# Finding a crystal of a chosen minimum direct gap among crystals that contain germanium

Among 9 crystals that contain germanium, one with a minimum direct gap of 1.88 eV, within 0.05 eV, is to be found. Candidates are calculated one at a time with WC in GPAW. The crystal structures had been relaxed with a different method, rev-vdW-DF2, before these calculations.

The mean atomic mass of each candidate is already known and is listed below.

```
candidate  structure  mean atomic mass (u)
Ge8Se7S           Pm                  72.9
Sc2Ge2Se5      P-3m1                  70.0
GeSnS2        P4/nmm                  63.9
MgGeO2        P4/nmm                  32.2
GeSnSe2       Pmn2_1                  87.3
Ge2SeS        P2_1/m                  64.1
GeSe            Pnma                  75.8
GeSnO2        P4/nmm                  55.8
GeSnCl4         C2/m                  55.5
```

Previous results for crystals that contain germanium indicate that a higher mean atomic mass mostly comes with a smaller minimum direct gap. Candidates were chosen with this in mind.

First candidate: GeSnS2. Result: 0.41 eV.

The result is too low, so a crystal with a lower mean atomic mass is taken next: GeSnCl4, with 55.5 u. It gives 2.47 eV.

Linear estimate: a mean atomic mass of about 57.9 u. Nearest remaining candidate: GeSnO2, at 55.8 u. Result: 1.90 eV.

The target of 1.88 eV is met by this crystal. The search is complete after three runs.